## Finding the share of Se replaced by Te that gives ReMo3Se3S5 (Pm) the wanted density

Task: find the share of Se replaced by Te at which the density of ReMo3Se3S5 (Pm) reaches 7.163 g/cm³, within 0.020 g/cm³. We answer this with LDA calculations in SIESTA. Only the settings 0, 33.3, 66.7 and 100 % can be used for the runs.

The search starts at 66.7 %, with a result of 7.077 g/cm³. This falls short of the target. One point is not enough to choose a direction. At 0 % we get 6.770 g/cm³.

A linear estimate from the last two runs gives about 85 %. The nearest setting available is 100 %. There we get 7.159 g/cm³. We are close enough to 7.163 g/cm³ now, so we stop. In total we made three runs.

For reference, the table below lists the runs in the order in which they were carried out.

```
share replaced (%)  density (g/cm³)
66.7                          7.077
0                             6.770
100                           7.159
```